Which of 11 crystals that contain caesium has an effective electron mass of 0.162 mₑ, within 0.020 mₑ? We answer this by calculating the effective electron mass of one candidate after another with PBE in VASP.

For each candidate, the band gap from earlier calculations is given below.

```
candidate	structure	band gap (eV)
Cs2CdHgCl6	Fm-3m	0.476
Cs2CdPbBr5Cl	P4/mmm	1.455
Cs3As	Fm-3m	0.522
CsTlI2	P-3m1	2.873
Cs2SnPbBr3Cl3	Pm	1.428
CsScWMoO8	P3m1	3.782
Cs3ClO	P6_3/mmc	1.741
CsRbSnBr4Cl2	I-4m2	1.560
Cs5AgS3	P-62m	0.915
CsSnIBrCl	P4/mmm	0.443
CsNb2BiO7	P4/mmm	1.611
```

For crystals that contain caesium, earlier results indicate that the effective electron mass is mostly larger where the band gap is larger. This trend guides the search.

For CsScWMoO8, the first candidate, the effective electron mass comes out as 1.248 mₑ. To lower the result, we select CsSnIBrCl, with a smaller band gap of 0.443 eV. Its value is 0.113 mₑ. The linear estimate from the last two results places the target near a band gap of 0.587 eV. The closest remaining candidate is Cs3As, at 0.522 eV, which yields 0.150 mₑ. With a result matching 0.162 mₑ, this crystal is the one sought, identified after three runs.